Calculations with HSE06 in VASP 6.6.1 were made for one candidate after another, to find among 12 crystals that contain cadmium one with a minimum direct gap of 0.754 eV within 0.080 eV. Structural relaxation had been carried out earlier with a different method, LDA. Each candidate was listed with its mean atomic mass, which was known beforehand.

```
candidate	mean atomic mass (u)
MgCdSeS (R3m)	62
Cd3Te2Se (P3m1)	112
CdO (zinc blende)	64
ZnCdHgSe3 (Imm2)	103
CdHgS2 (P-4m2)	94
HgCdTe2 (P-4m2)	142
Cd5Hg3Te8 (Pm)	137
CdZnS2 (P-4m2)	60
HgCdSe2 (P-4m2)	118
InCdS2Cl (P2/m)	65
Cd6Te2SeS3 (P3m1)	92
ZnCdHgTe3 (Imm2)	127
```

Among crystals that contain cadmium, a higher mean atomic mass had mostly gone with a smaller minimum direct gap in earlier results, and the candidates were chosen accordingly. The first candidate was Cd6Te2SeS3, with a minimum direct gap of 0.882 eV. This was too high, so a crystal with a higher mean atomic mass came next: ZnCdHgSe3, with 103 u. It gave 1.175 eV. Contrary to the rule of thumb, ZnCdHgSe3 gave a result further from the target. The mean atomic mass evidently did not decide everything, and the search continued. Since the value was above the target, the search moved to a higher mean atomic mass with HgCdSe2, at 118 u, which gave 0.763 eV. This crystal was the one sought, and no further candidates were examined.